The biaxial strain in the (0001) plane at which the density of states near the Fermi level of ReMoSeS3 (P3m1) reaches 0.305 states/eV per atom, within 0.008 states/eV per atom, was sought by calculations at the optB88-vdW level with CP2K. Structural relaxation had been performed with PBE+D3(BJ) before the calculations reported here. No runs can be carried out except at -3, -2, -1 and 0 %.

A first calculation was made at 0 %, yielding 0.409 states/eV per atom.

A value above the target was obtained in the first run, which used a setting at one end of the range. The search is therefore continued on the one remaining side, with -2 %. The result is 0.305 states/eV per atom. This lies within the tolerance, and the search is ended.